Crystals of four elements: locating a crystal by its formation energy

Question: which of 11 crystals of four elements has a formation energy of -1.007 eV/atom, within 0.100 eV/atom? Formation energy was calculated one candidate at a time with WC in SIESTA 5.4.2.

For reference, here is the volume per atom of every candidate, taken from earlier calculations:

```
candidate            volume per atom (Å³)
ZrHfSi2O8 (I-4m2)                    10.8
Ta2NbVO10 (Amm2)                     16.2
MgZn2CdO4 (Pm)                       13.0
CsRbSCl6 (P4_2/mmc)                  27.6
Mg3Cd3Se5S (P3m1)                    26.6
KZn4AsO3 (P-6m2)                     16.3
TaNbAg2O6 (R-3)                      12.0
ZnCdSiO4 (Imma)                      11.0
MgZn2Cd2S5 (R3m)                     22.4
CuAgPdBi (F-43m)                     17.8
GeSnTeSe (R3m)                       27.3
```

For crystals of four elements, previous results show a trend: larger volume per atom, mostly higher formation energy. The choice of candidates follows it.

1. The calculated formation energy of Ta2NbVO10, the first candidate, is -2.672 eV/atom.
2. Since the value is too low, a larger volume per atom is needed. GeSnTeSe, with 27.3 Å³, gives -0.296 eV/atom.
3. Linear estimate from the last two points: volume per atom about 24.0 Å³. Nearest candidate left: MgZn2Cd2S5 at 22.4 Å³. Result: -0.862 eV/atom.
4. Too high, so next a crystal with a smaller volume per atom: CuAgPdBi (17.8 Å³), which gives 0.080 eV/atom.
5. CuAgPdBi goes the wrong way relative to the trend. Volume per atom alone does not decide the outcome. Since the value is too high, a smaller volume per atom is needed. KZn4AsO3, with 16.3 Å³, gives -0.987 eV/atom.

That is close enough to -1.007 eV/atom to be within the tolerance, so this crystal is the one sought.